For MgZnF4 (Cmmm), the aim is a minimum direct gap of 7.86 eV, within 0.01 eV, and the biaxial strain in the (001) plane needed for it is sought through calculations with HSE06@PBE in GPAW. The crystal structures had been relaxed with LDA before these calculations. Runs could be performed at -2.25, -1.5, -0.75 and 0 % and at no other settings.

The search begins at 0 %, which gives 7.78 eV.

With the first run placed at the extreme end of the range and its result too low, the search could only move in one direction. -1.5 % was therefore tried next, giving 7.86 eV. Since this is within the tolerance of the target value, the search was complete after two runs.